### Search over biaxial strain in the (0001) plane for a target volume per atom in Ge (R-3)

The target is a volume per atom of 22.883 Å³ for Ge (R-3), within 0.030 Å³. To find the biaxial strain in the (0001) plane that gives it, runs with GFN1-xTB in tblite were made. Only the following settings are available for the runs: 0, +0.8, +1.6 and +2.4 %.

At 0 %, the first run gives 22.431 Å³. So far the value is too low. Since stretching a crystal usually gives it more volume, the next setting lies on the side that corrects this, and +0.8 % gives 22.646 Å³. According to a straight line through the last two runs, about +1.68 % should meet the target. The run at +1.6 %, the closest setting, gives 22.870 Å³. That is close enough to 22.883 Å³, so the search stops after three runs.